Which of 11 crystals that contain tellurium comes to a density of 7.0 g/cm³, within 0.1 g/cm³, was determined through successive PBEsol calculations in VASP, one candidate per run.

The table below gives the known mean atomic mass of every candidate.

| candidate | mean atomic mass (u) |
|---|---|
| Sn2Pb4TeSe4S (Amm2) | 128.5 |
| Pb3Te2Se (I4/mmm) | 159.3 |
| Mg2TeS (R-3m) | 52.1 |
| Pb3TeSe2 (P-6m2) | 151.2 |
| MgHg2Te3 (P3m1) | 134.7 |
| Ba4GeTe4Se (R3m) | 121.1 |
| Zn2BeHgTe4 (Pmm2) | 106.3 |
| TlSbTe2 (P4/mmm) | 145.3 |
| ZnSnPb6Te5Se3 (Amm2) | 143.9 |
| Ge3TeSe2 (P2/m) | 83.9 |
| Sc4Te2Se (R-3m) | 73.4 |

Earlier results for crystals that contain tellurium show that those with a higher mean atomic mass mostly have a higher density, and this trend guided the choice.

1. The search begins with MgHg2Te3, which gives 6.5 g/cm³.
2. The result lies below the target, and the search moves to a higher mean atomic mass. For TlSbTe2 (145.3 u) the calculation yields 8.4 g/cm³.
3. A straight line through the last two results puts the target at a mean atomic mass of about 137.5 u. Of the remaining candidates, ZnSnPb6Te5Se3 comes closest with 143.9 u, and it gives 8.0 g/cm³.

The search ended without a match. Taken together, the results and the rule that guided the search place the sought crystal at a mean atomic mass between 134.7 u and 143.9 u, yet none of the remaining candidates falls within that interval. The closest value obtained was that of MgHg2Te3, at 6.5 g/cm³.